### Adjusting the strain along [010] under uniaxial stress to set the mean nearest-neighbour distance of VNi2 (Immm)

For VNi2 (Immm), we searched for the strain along [010] under uniaxial stress yielding a mean nearest-neighbour distance of 2.5284 Å within 0.0004 Å, with each run calculated at the MACE-MPA-0 level in MACE. Runs can be carried out only at -3, -2, -1 and 0 %, with no intermediate settings.

We began at -1 %, which yields 2.5270 Å. It is known that stretching a crystal usually moves its atoms apart. As the value reached so far is too low, the search moves to the side this points to, where 0 % gives 2.5281 Å. Since this is within the tolerance, the search is complete after two runs.